**Searching films that contain arsenic for a target ionisation energy**

The search is for a crystal among 13 films that contain arsenic whose ionisation energy is 5.684 eV, within 0.050 eV. Candidates are calculated one at a time with PBE in GPAW. The mean nearest-neighbour distance of every candidate is known from previous calculations and is collected in the following table.

```
candidate            crystal structure    film  mean nearest-neighbour distance (Å)
TiSnAs2Te2(100)                   Imm2   3.6 Å                               2.5871
GaCuAsCl(010)                       Cc   3.9 Å                               2.2775
GaInAs2(11-20)                     R3m   4.2 Å                               2.4948
CrCuAsBr(11-20)                    R3m   7.4 Å                               2.4028
Ga2In3As5(010)                      Cm   4.2 Å                               2.5202
In2BAs3(11-20)                    P3m1   4.1 Å                               2.3211
GaAlAs2(100)                    Pmn2_1   4.1 Å                               2.4291
ZnGeAs2(110)                     I-42d   8.1 Å                               2.4399
Al3Ga3Bi2SbAs3(010)                 Cm  19.2 Å                               2.5544
BaGa2As2(010)                   P2_1/c   5.1 Å                               2.5960
GaIn2Sb2As(11-20)                 P3m1   4.5 Å                               2.6399
Al2BiAs(11-20)                     R3m   4.3 Å                               2.5107
CdAs(001)                         Pbca  12.2 Å                               2.5674
```

Among films that contain arsenic, a larger mean nearest-neighbour distance has mostly gone together with a lower ionisation energy in earlier results, and the choice of candidates follows this trend.

1. For Al2BiAs(11-20), the first candidate, the calculated ionisation energy is 5.083 eV.
2. The result is too low. The next candidate therefore has a smaller mean nearest-neighbour distance: GaAlAs2(100), at 2.4291 Å, which gives 5.619 eV.
3. The last two results, joined by a straight line, point to a mean nearest-neighbour distance of about 2.4192 Å. The next candidate is CrCuAsBr(11-20), whose mean nearest-neighbour distance of 2.4028 Å comes closest, and it gives 4.775 eV.
4. With CrCuAsBr(11-20), the value moved away from the target instead of toward it. Evidently the mean nearest-neighbour distance is not the only factor, and the search goes on. To raise the value, a crystal with a smaller mean nearest-neighbour distance is needed. GaCuAsCl(010), with 2.2775 Å, gives 5.664 eV.

The result agrees with 5.684 eV within the tolerance, which identifies this crystal as the one sought.